ZrFe3Mo3Si6 (Cmm2): the pressure needed for a wanted mean nearest-neighbour distance

Using PBE in the unnamed plane-wave code, I look for the pressure at which ZrFe3Mo3Si6 (Cmm2) reaches a mean nearest-neighbour distance of 2.4543 Å, within 0.0040 Å. I can run calculations only at the following settings: 0, 5, 10, 15 and 20 GPa.

Run one, at 0 GPa: 2.5123 Å. So far the result is too high. Because pressure usually brings the atoms closer together, the next run used 5 GPa. It gives 2.4902 Å.

The linear estimate from the last two runs is about 13.1 GPa. I run the closest setting, 15 GPa, and get 2.4520 Å. This result lies within the tolerance of the target, and I stop after three runs.